**Search for a specified ionisation energy among single layers**

Calculations with PBE in SIESTA 5.4.2 are used to search 10 single layers for an ionisation energy of 5.878 eV, within 0.050 eV. One candidate is calculated at a time. Earlier calculations provide the band gap for each candidate. These values are given in the following table.

```
candidate   band gap (eV)
SnCl2                2.44
BiSbBr6              2.56
Al2SeS               2.14
Cr3CoS4Br4           0.00
ZrPtSn2S8            1.05
IrBr3                1.70
HfSnS4               0.31
SnPbBr4              2.32
ZnO                  1.10
CaZnCl4              4.29
```

For single layers, earlier results indicate that the ionisation energy is mostly higher where the band gap is larger. This trend is used to select the next candidate. For CaZnCl4, the first candidate, the calculated ionisation energy is 8.040 eV. Since the result exceeds the target, the next candidate should have a smaller band gap. This is IrBr3 (1.70 eV), which gives 5.517 eV. Using a linear estimate from the last two results, the target corresponds to a band gap of about 2.07 eV. Al2SeS is closest with 2.14 eV, and its calculation yields 5.872 eV. This crystal matches the target of 5.878 eV within the tolerance. The search ends after three runs.